**Strain along [100] under uniaxial stress needed for a chosen mean nearest-neighbour distance in Mn2Bi2Se2O3 (I4/mmm)**

Question: at which strain along [100] under uniaxial stress does the mean nearest-neighbour distance of Mn2Bi2Se2O3 (I4/mmm) come to 2.358 Å, within 0.001 Å? I answer it with PET-OMat-S calculations in UPET. I have no settings other than 0, +1, +2 and +3 % to work with.

At 0 % the result is 2.372 Å. I started at one end of the available settings and the value was too high. Every remaining setting lies on one side. With +1 % the value is 2.368 Å. From a straight line through the last two runs: about +3.5 %. Next run at +3 %, the closest I can use. Result: 2.359 Å. That is within the tolerance, so I stop here.

All runs described above are listed below in the order I made them.

```
strain (%)	mean nearest-neighbour distance (Å)
0	2.372
1	2.368
3	2.359
```